At which biaxial strain in the (010) plane does the strain normal to the plane of Sc5In2N7 (C2/m) reach -0.8 %, within 0.1 %? Calculations with PBEsol in Quantum ESPRESSO answer this. We are restricted to the settings -1.6, -0.8, +0.8 and +1.6 %, since these are the only ones for which calculations can be run.

We begin at +0.8 % and obtain -0.4 %.

It helps here to recall that a crystal that is stretched in a plane usually gets thinner across it. The value obtained so far is too high, so the next run uses +1.6 %, on the side this indicates, and yields -0.8 %.

This is close enough to the target, and no further run is needed.